**Adjusting biaxial strain in the (0001) plane in GeO2 (P3_121) until the birefringence matches the target**

Target for GeO2 (P3_121): a birefringence of 0.0127, within 0.0020. I change the biaxial strain in the (0001) plane and calculate each setting with SG4 in VASP. Runs are possible at -3, -1.5, 0, +1.5 and +3 % and at no other setting.

Starting at 0 %, I get 0.0314. Too high. With a single point I cannot tell the direction, so I tried −3 % as well and got 0.0486. The linear estimate from the last two runs is about +3.3 %. I used +3 %, the closest setting, and got 0.0129. +3 % gives 0.0129 and meets the target of 0.0127. Total: three runs.